Crystals of space group I-4m2: picking one by its elastic constant C12

Which of these 10 crystals of space group I-4m2 has an elastic constant C12 of 18.77 GPa, within 3.00 GPa? We find out by running PBE in GPAW 26.7.0 on one candidate at a time. Here is the mean nearest-neighbour distance for each candidate, taken from earlier calculations.

| candidate | mean nearest-neighbour distance (Å) |
|---|---|
| ZrGeO4 | 1.9518 |
| ZrZnAgC2 | 2.1275 |
| AlGa2Sb3 | 2.6905 |
| In2BP3 | 2.3278 |
| Zn2CdSe2S | 2.4683 |
| MgZn2Se2S | 2.4509 |
| Al3Sb2P | 2.5610 |
| AlIn2P3 | 2.4852 |
| Cd2HgTe3 | 2.8601 |
| BaCuRuAs2 | 2.6577 |

Earlier results for crystals of space group I-4m2 show that those with a larger mean nearest-neighbour distance mostly have a lower elastic constant C12. We use that to pick which candidate to try.

We try BaCuRuAs2 first and find 37.18 GPa.

Since we're above the target, we try Cd2HgTe3, with its larger mean nearest-neighbour distance of 2.8601 Å. It gives 19.64 GPa.

So this is the crystal we are looking for, and we stop after two runs.